The question addressed here is which of 13 crystals of space group R-3m that contain vanadium reaches a density of states near the Fermi level of 1.792 states/eV per atom, with a tolerance of 0.030 states/eV per atom. It is answered by calculating the density of states near the Fermi level with PBEsol in GPAW 26.7.0, candidate by candidate.

The following table lists the volume per atom of the candidates, taken from previous calculations.

\begin{tabular}{lr}
\hline
candidate & volume per atom (Å³) \\
\hline
Zr2V3Ni & 15.488 \\
V2CoRuSi2 & 14.329 \\
TaVS2 & 14.261 \\
VSnO2 & 13.367 \\
TaV & 16.041 \\
HfVO4 & 9.740 \\
V2SiC & 11.321 \\
VSiO2 & 9.627 \\
ZrVN2 & 10.116 \\
TaVC2 & 9.947 \\
VPbO2 & 14.266 \\
ZrVC2 & 10.658 \\
TiVC2 & 9.326 \\
\hline
\end{tabular}

The search is guided by earlier results for crystals of space group R-3m that contain vanadium: in these, a larger volume per atom is mostly accompanied by a higher density of states near the Fermi level.

The search begins with V2CoRuSi2, for which the calculated density of states near the Fermi level is 0.970 states/eV per atom.

Too low. The search turns to TaV, whose volume per atom of 16.041 Å³ is larger, and finds 1.790 states/eV per atom.

This lies within the tolerance around the target of 1.792 states/eV per atom, so this crystal is the one sought. The search required two runs.